The task is to find, among 10 films with (010) faces, one whose electron affinity is 3.855 eV within 0.080 eV. Calculations use PBE in VASP 6.6.1, one crystal at a time. Structural relaxation used a different method, r2SCAN.

Candidates and their band gap, known from earlier calculations:

| candidate | crystal structure | film | band gap (eV) |
|---|---|---|---|
| Al2GaAs3(010) | Imm2 | 12.1 Å | 1.1 |
| NbVO5(010) | Cm | 9.2 Å | 1.7 |
| NaNO2(010) | Imm2 | 5.4 Å | 2.5 |
| AlGaAsP(010) | Cm | 17.7 Å | 1.0 |
| Ta2O5(010) | Pmmn | 13.0 Å | 1.1 |
| Nb2O5(010) | Pmmn | 6.4 Å | 1.9 |
| AlGa3As2P2(010) | Cm | 9.8 Å | 0.9 |
| Ga3In3Sb2As4(010) | Cm | 19.2 Å | 0.3 |
| Tl3AsSe2S(010) | Cm | 4.8 Å | 1.9 |
| Y2Si2O7(010) | P2_1/c | 5.4 Å | 3.7 |

Guide for films with (010) faces, from earlier results: a larger band gap mostly comes with a smaller electron affinity.

Calculated first, AlGaAsP(010) has an electron affinity of 4.242 eV.

That is too high, so a crystal with a larger band gap is next: NbVO5(010), at 1.7 eV. It gives 4.988 eV.

The result for NbVO5(010) moved away from the target, against the rule of thumb. Band gap is not all that counts. The search goes on. Because the last result is too high, the search moves to a crystal with a larger band gap, namely Y2Si2O7(010) (3.7 eV). The result is 2.369 eV.

A straight line through the last two results puts the target at a band gap of about 2.6 eV. Of those left, NaNO2(010) comes nearest (2.5 eV) and gives 3.863 eV.

This is the crystal that was sought, and the search ends.